**Identification of a crystal with a given work function among films that contain silicon**

The aim was to identify, among 13 films that contain silicon, a crystal whose work function equals 4.769 eV to within 0.040 eV. Calculations at the PBEsol level were run with the unnamed code for one candidate at a time.

Values of mean nearest-neighbour distance from earlier calculations are collected below for all candidates.

| candidate | crystal structure | film | mean nearest-neighbour distance (Å) |
|---|---|---|---|
| Hf2Si(100) | I4/mcm | 6.5 Å | 2.668 |
| Ni2Pd4Si3(010) | Amm2 | 21.2 Å | 2.349 |
| TiReSi(10-10) | – | 8 Å, Re at the surface | 2.477 |
| AgIrSi2(100) | Pmn2_1 | 7.1 Å | 2.377 |
| TiSi(100) | – | 11 Å, Ti at the surface | 2.609 |
| Ni4SiGe3(001) | – | 12 Å, Si at the surface | 2.300 |
| VReSi2Sn2(100) | – | 8 Å, Sn at the surface | 2.645 |
| TaWSi4(010) | Cmmm | 12.0 Å | 2.559 |
| Ti2Si2GeC(001) | – | 9 Å, C at the surface | 2.060 |
| CoIrSiGe(001) | P2_1 | 14.1 Å | 2.350 |
| CoNiSi4(11-20) | R-3m | 7.5 Å | 2.298 |
| NiPtSiGe(100) | Pmn2_1 | 7.1 Å | 2.329 |
| SiC(11-20) | R-3m | 7.7 Å | 1.680 |

In earlier results for films that contain silicon, candidates with a larger mean nearest-neighbour distance mostly showed a smaller work function. The search is directed accordingly.

1. For TiReSi(10-10), calculated first, the result was 4.604 eV.
2. A result below the target was obtained, so AgIrSi2(100) was selected, having a smaller mean nearest-neighbour distance of 2.377 Å. The calculation gave 4.684 eV.
3. Drawing a straight line through the previous two results pointed to a mean nearest-neighbour distance of about 2.271 Å. Among those left, CoNiSi4(11-20) (2.298 Å) was closest. Its result was 5.038 eV.
4. A linear estimate from the last two results indicated a mean nearest-neighbour distance of about 2.358 Å. The nearest remaining candidate, CoIrSiGe(001) (2.350 Å), yielded 4.802 eV.

The target of 4.769 eV is thus met within the tolerance, and the search is concluded after four runs.